Calculations with GLLB-SC in GPAW 26.7.0 locate the pressure at which the band gap of BaTi2PbO6 (Fm-3m) comes to 3.355 eV, accepting a deviation of 0.006 eV. The calculations start from structures relaxed with PBEsol. We compute this quantity only at 0, 4, 8, 12 and 16 GPa.

The first run, at 0 GPa, gives 3.467 eV. The search starts at one end of the range, where the value turns out too high. The remaining settings all lie on one side, and the run with 8 GPa returns 3.416 eV.

Drawing a straight line through the two latest results places the target at about 17.6 GPa. At the nearest setting, 16 GPa, we find 3.353 eV. This run satisfies the tolerance and completes the search.